Runs with MACE-MPA-0 in MACE are used to find the biaxial strain in the (001) plane at which BaSrNb2O6 (Fm-3m) reaches a density of 6.17 g/cm³. A deviation of up to 0.01 g/cm³ is accepted. Runs are possible only at -2.25, -1.5, -0.75 and 0 %.

The search begins with a run at 0 %, which gives 6.04 g/cm³. The current value is too low. The next setting follows from physics, because stretching a crystal usually lowers its density. We choose −1.5 %. It yields 6.17 g/cm³. This is close enough to the target of 6.17 g/cm³. The search is complete.